## Volume per atom of AlAs (zinc blende) as a function of share of Al replaced by Ga

At which share of Al replaced by Ga does AlAs (zinc blende) reach a volume per atom of 22.79 Å³, within 0.01 Å³? This is determined by calculations with PET-OMat-S+D3(BJ) in UPET. No runs are provided outside the set 0, 25, 50, 75 and 100 %.

Starting value: 22.91 Å³ at 75 %. Since the result exceeds the target and one run cannot show the trend, 50 % is tried next. Result: 22.86 Å³. A linear estimate based on the last two runs gives 15 %. The closest available setting is 25 %. It yields 22.82 Å³. The last two runs, joined by a straight line, give an estimate of 6 %. At 0 %, the nearest setting available, the result is 22.79 Å³. With 22.79 Å³ at 0 %, the target of 22.79 Å³ is met after four runs.